The mean nearest-neighbour distance of Zn2SeS (P-4m2) is to be brought to 2.3848 Å, within 0.0007 Å, by choosing the biaxial strain in the (110) plane. The calculations use UPET 0.3.1 with PET-OMat-S+D3(BJ). Calculations can be done at 0, +0.8, +1.6 and +2.4 % and at no other setting.

A first calculation at 0 % yields 2.3697 Å. It is known that stretching a crystal usually moves its atoms apart. With the current value too low, the search continues at +0.8 %, which yields 2.3747 Å. By a linear estimate from the last two runs, the target lies at about +2.42 %. The next run is at +2.4 %, the nearest available setting, and gives 2.3846 Å. With this value the target of 2.3848 Å is met, and no further run is needed.